**Finding a crystal with a chosen electron affinity among films with (110) faces**

Among 13 films with (110) faces, we look for one whose electron affinity comes to 5.257 eV, allowing 0.200 eV either way. We calculate the electron affinity with PBE in GPAW, one crystal at a time. The following table gives one value per candidate: its band gap, as found in earlier calculations.

| candidate | crystal structure | film | band gap (eV) |
|---|---|---|---|
| K2BrCl(110) | P4/mmm | 6.6 Å | 4.603 |
| NaFeF3(110) | Cmcm | 9.0 Å | 0.286 |
| HfSnS4(110) | Imma | 7.8 Å | 0.844 |
| SiGeO4(110) | I4_1md | 6.5 Å | 2.833 |
| Pb3SeS2(110) | I4/mmm | 12.2 Å | 1.110 |
| AlCuTe2(110) | I-42d | 4.3 Å | 1.879 |
| Cd3Se2S(110) | Cmc2_1 | 4.2 Å | 2.179 |
| GaSb(110) | zinc blende | 11.0 Å | 0.458 |
| ZrGeTe4(110) | Cmc2_1 | 11.5 Å | 0.481 |
| LiCl(110) | rock salt | 10.7 Å | 5.161 |
| GaAgSe2(110) | I-42d | 4.3 Å | 2.166 |
| PtSnSe4(110) | Imma | 8.2 Å | 0.332 |
| Na4H3F(110) | P4/mmm | 9.6 Å | 3.443 |

Earlier calculations on films with (110) faces show a trend that guides our choice: crystals of this kind with a larger band gap mostly have a smaller electron affinity.

We start with Cd3Se2S(110), whose electron affinity comes out as 3.813 eV.

Too low. So the next pick has a smaller band gap. ZrGeTe4(110), with 0.481 eV, gives 4.253 eV.

Since the value is too low, a crystal with a smaller band gap is chosen next. This is PtSnSe4(110), with 0.332 eV, and it gives 5.137 eV.

That is within the tolerance, which means we have found the crystal we wanted.